We look for a crystal among 12 films with (11-20) faces with an electron affinity of 2.483 eV. A result within 0.090 eV counts. Each candidate is calculated on its own with LDA in Quantum ESPRESSO. The crystal structures were relaxed with PBEsol before these calculations.

The table below lists the band gap of each candidate. These values come from earlier calculations.

```
candidate               crystal structure                    film  band gap (eV)
NaYSO(11-20)                         P3m1                   4.2 Å            2.6
InAuTe2(11-20)                       P3m1                   9.1 Å            0.8
ScAlMgO4(11-20)                       R3m                   8.1 Å            3.6
RbSrCO3F(11-20)                         –   8 Å, O at the surface            3.5
AlInSbP(11-20)                        R3m                   8.4 Å            0.9
Rb3Sr3Se2C3O7F3(11-20)                  –  8 Å, Se at the surface            2.6
ZnCd2Te2S(11-20)                     P3m1                   8.6 Å            1.4
CdSe(11-20)                      wurtzite                   8.6 Å            1.4
InAlSb2(11-20)                        R3m                  11.2 Å            0.5
ScInO3(11-20)                         R3c                  10.8 Å            2.0
SiGe(11-20)                          R-3m         7.9 Å, H-capped            1.1
Pb2TeS(11-20)                        R-3m                   8.7 Å            1.0
```

I used a trend from earlier results for films with (11-20) faces. In these, a larger band gap mostly comes with a smaller electron affinity.

1. Our first candidate is CdSe(11-20), with a calculated electron affinity of 4.591 eV.
2. This is too high. So we pick a crystal with a larger band gap: ScAlMgO4(11-20), with 3.6 eV. It gives 2.356 eV.
3. Fitting a straight line to the last two results, we expect the target at a band gap of about 3.5 eV. The best match left is RbSrCO3F(11-20), with 3.5 eV. This gives 2.105 eV.
4. For RbSrCO3F(11-20), the result went the wrong way. The rule of thumb does not hold here. The band gap alone does not decide the result. The search goes on. Since the result is too low, we look for a smaller band gap. NaYSO(11-20) has 2.6 eV. Its result is 2.535 eV.

The value is close enough to 2.483 eV. This crystal is the answer.